**Co3NiIr2 (C2/m): determination of the strain along [001] under uniaxial stress required for a specified density**

At what strain along [001] under uniaxial stress does Co3NiIr2 (C2/m) have a density of 14.46 g/cm³, within 0.01 g/cm³? This is determined by calculation, using PBEsol in VASP 6.6.1. Only the settings -1.2, 0, +1.2 and +2.4 % are available for calculation.

The initial run was made at 0 % and gave 14.54 g/cm³. With the current result too high, the search moves to +2.4 %, because stretching a crystal usually lowers its density. The new value is 14.38 g/cm³. Drawing a straight line through the two most recent results puts the target near +1.2 %. At +1.2 %, the closest available setting, the result is 14.46 g/cm³. The value falls within tolerance, which concludes the search after three runs.